Adjusting the mean nearest-neighbour distance of BaSrRu2O6 (Amm2) by biaxial strain in the (010) plane

At which biaxial strain in the (010) plane does BaSrRu2O6 (Amm2) attain a mean nearest-neighbour distance of 2.1374 Å, within a tolerance of 0.0010 Å? Calculations with PBE in CP2K 2026.2 are used to answer this. The set of admissible settings is restricted to -0.5, 0, +0.5 and +1 %.

A first calculation is carried out at 0 %. It gives 2.1399 Å.

With the value too high, the relation that stretching a crystal usually moves its atoms apart determines the side on which to continue. The run at −0.5 % returns 2.1347 Å. The target of 2.1374 Å lies between the results for −0.5 % and 0 %, which are neighbouring settings, but neither result is within the tolerance. The closer of the two is 0 %, with 2.1399 Å. Linear interpolation between the two results places the target at about −0.24 %.